Screening films with (100) faces for a given ionisation energy

The aim is to find, among 12 films with (100) faces, one with an ionisation energy of 4.9 eV, within 0.2 eV. Candidates are calculated one after the other with PBE in SIESTA 5.4.2. Structural relaxation was done in advance, with r2SCAN. From earlier calculations, the band gap is known for each candidate. The values are:

\begin{tabular}{lrrr}
\hline
candidate & crystal structure & film & band gap (eV) \\
\hline
ZnHg2TeS2(100) & Imm2 & 6.4 Å & 1.56 \\
Cs2S3(100) & Cmc2\_1 & 15.1 Å & 1.51 \\
Sr4CoCuN4(100) & C2/m & 6.2 Å & 0.16 \\
HfTiO4(100) & Pmma & 7.8 Å & 2.37 \\
BaTeS2(100) & P-42\_1m & 7.2 Å & 1.46 \\
ZrGeO4(100) & Cmmm & 13.1 Å & 1.00 \\
Rb2SiI5Br(100) & I4mm & 15.8 Å & 0.42 \\
LaTaSiGeO8(100) & I-4m2 & 6.9 Å & 2.90 \\
MgSb2O6(100) & P4\_2/mnm & 4.7 Å & 1.85 \\
In3AsP2(100) & Imm2 & 6.3 Å & 0.65 \\
CuSbS2(100) & Pnma & 6.0 Å & 0.27 \\
ScIn2N3(100) & Cmc2\_1 & 10.7 Å & 1.27 \\
\hline
\end{tabular}

The search is guided by earlier results for films with (100) faces, in which a larger band gap mostly came with a higher ionisation energy. The first candidate is HfTiO4(100). Its ionisation energy comes out as 6.6 eV. Too high. A crystal with a smaller band gap is chosen, ZnHg2TeS2(100) (1.56 eV), and gives 5.5 eV. Fitting a straight line to the last two points places the target near a band gap of 1.12 eV. ZrGeO4(100), with 1.00 eV, is nearest among those left and yields 7.6 eV. The result for ZrGeO4(100) moved away from the target, against the rule of thumb. The band gap alone does not decide the outcome. The search continues. Since the value is above the target, the search moves to a smaller band gap. Sr4CoCuN4(100), at 0.16 eV, yields 1.4 eV. By a linear estimate, the target corresponds to a band gap of about 0.63 eV. Among the remaining crystals, In3AsP2(100) at 0.65 eV is closest. It gives 5.0 eV. The crystal meets the criterion, so no further candidate is needed. Total: five runs.